The minimum direct gap of crystals that contain tin: a search for a target value

We have 11 crystals that contain tin. We want one with a minimum direct gap of 1.163 eV, give or take 0.080 eV. Each candidate is calculated in turn, using PBE+D3 in VASP 6.6.1. The structures used here were not relaxed with the same method. They had been relaxed with PBE first. Each candidate's mean atomic mass is known in advance. The table gives it:

```
candidate	structure	mean atomic mass (u)
Mg2SnO4	Pbam	33.05
Si3SnC4	P3m1	31.38
Hg2SnF6	P-31m	70.43
Mg2GeSnO6	R3	33.59
SnSiO4	Pmn2_1	35.13
ZnSnO3	R3c	46.42
SnS2	Fd-3m	60.94
Cs2SnI6	Fm-3m	127.33
GeSnO4	Cmmm	42.56
ZnSnO3	Pnma	46.42
Ag2SnF6	P-31m	49.83
```

For crystals that contain tin, past results show a trend. When the mean atomic mass is higher, the minimum direct gap is mostly smaller. We let this guide the search. We start with Ag2SnF6. The result is 1.375 eV. Above the target, so the next candidate should have a higher mean atomic mass. SnS2, at 60.94 u, gives 1.269 eV. Draw a straight line through the last two results. It puts the target at a mean atomic mass of about 72.05 u. Of the candidates left, Hg2SnF6 comes nearest, at 70.43 u. It gives 1.114 eV. That is our crystal. In total we made three runs.